Of 11 crystals of space group R-3 that contain oxygen, the one whose Debye temperature equals 430.4 K to within 10.0 K is to be identified. Calculations are done singly, with PBEsol using VASP 6.6.1. From previous calculations, the following values of the mean nearest-neighbour distance are known for the candidates.

| candidate | mean nearest-neighbour distance (Å) |
|---|---|
| Li2MoGeO6 | 1.9072 |
| SrSnB2O6 | 1.5645 |
| CaMgGe2O6 | 1.9413 |
| ScGaBi2O6 | 2.0831 |
| CaMgC2O6 | 1.4796 |
| YScO3 | 2.1042 |
| CaTiO3 | 1.9597 |
| TaNbAg2O6 | 2.0628 |
| CaMgSi2O6 | 1.8562 |
| TeSO6 | 1.7032 |
| Al6MoO12 | 1.8659 |

Earlier results for crystals of space group R-3 that contain oxygen show that those with a larger mean nearest-neighbour distance mostly have a lower Debye temperature. This trend guides the choice of candidates here.

1. First, CaTiO3 was calculated, giving 595.8 K.
2. The result exceeds the target. The next candidate is therefore ScGaBi2O6, whose mean nearest-neighbour distance is larger at 2.0831 Å. Its result was 402.1 K.
3. Drawing a straight line through the previous two results pointed to a mean nearest-neighbour distance of about 2.0651 Å. Among those left, TaNbAg2O6 (2.0628 Å) was closest. Its result was 424.8 K.

The result matches the target of 430.4 K, so this is the crystal that was looked for. The search took three runs.